## Matching a wanted linear thermal expansion coefficient at 300 K among crystals of space group P4/mmm

Among 10 crystals of space group P4/mmm, we search for one with a linear thermal expansion coefficient at 300 K of 9.31 ×10⁻⁶/K, within 0.50 ×10⁻⁶/K, calculating each candidate in turn with PBEsol in VASP. The table below shows the shear modulus of every candidate, taken from earlier calculations.

```
candidate  shear modulus (GPa)
Sr2CaBiN                    42
La2AsP                      44
Ca2TeS                      31
Mg4GePb                     32
Al2NiRh                     86
Sc2CuRu                     56
AlCuPt2                     94
SrCaO2                      68
ScAl2In                     58
Ag2BrCl                      9
```

In earlier results for crystals of space group P4/mmm, candidates whose shear modulus is higher mostly have a linear thermal expansion coefficient at 300 K that is smaller. This guides which one the search tries.

For Sc2CuRu, the first candidate, the calculation returns 10.54 ×10⁻⁶/K.

Too high. We turn to ScAl2In, whose shear modulus is higher at 58 GPa, and obtain 14.54 ×10⁻⁶/K.

The value for ScAl2In moves the wrong way. Other factors besides the shear modulus are at work, so we keep searching. Since the value lies above the target, we choose Al2NiRh for its higher shear modulus, 86 GPa. Its result is 10.34 ×10⁻⁶/K.

A straight line through the last two results puts the target at a shear modulus of about 93 GPa. Of the remaining candidates, AlCuPt2 comes nearest with 94 GPa, and it gives 9.76 ×10⁻⁶/K.

That matches the target of 9.31 ×10⁻⁶/K, and the search ends after four runs.